This section shows how to search a set of 14 crystals that contain indium for a longitudinal speed of sound of 4.2 km/s, within 0.1 km/s. The longitudinal speed of sound of each candidate is calculated in turn with PBEsol in VASP.

For each candidate, the volume per atom is known from earlier calculations and is shown below.

```
candidate	volume per atom (Å³)
GaIn2N3 (P3m1)	14.12
Ga2InB2N5 (I-4m2)	9.56
InNi2Cu (I4/mmm)	12.77
YScIn2N4 (P4mm)	12.72
InAuTe2 (I-42d)	32.61
AlGaIn2Sb4 (R3m)	31.76
InBO3 (R-3c)	10.51
AlGa2In2As5 (I-4m2)	24.87
Ga4InSbAs4 (R3m)	24.99
InNO3 (R3m)	16.16
AlGa2In2Sb5 (I-4m2)	31.05
InAg3 (Cu3Au type)	17.74
V2InN (P6_3/mmc)	12.80
LuIn2Si (P4/mmm)	20.99
```

To choose among the candidates, we can draw on earlier results for crystals that contain indium. In these, crystals with a larger volume per atom mostly have a lower longitudinal speed of sound. We begin with V2InN. Its longitudinal speed of sound comes out as 6.3 km/s. The result exceeds the target. Following the rule of thumb, we move to a larger volume per atom and calculate AlGa2In2As5, whose volume per atom is 24.87 Å³. The result is 4.6 km/s. The last two results define a straight line, which reaches the target at a volume per atom of approximately 27.71 Å³. The remaining candidate nearest to this is Ga4InSbAs4, with 24.99 Å³, and it gives 4.4 km/s. The result lies above the target. We therefore turn to AlGa2In2Sb5, which has a larger volume per atom of 31.05 Å³, and obtain 3.9 km/s. At this point the search has no crystal to propose. With 4.2 km/s as the goal, the results so far and the rule we followed indicate a volume per atom between 24.99 Å³ and 31.05 Å³ for the wanted crystal. None of the remaining candidates has a value in that range. For reference, the closest result was that of Ga4InSbAs4, at 4.4 km/s.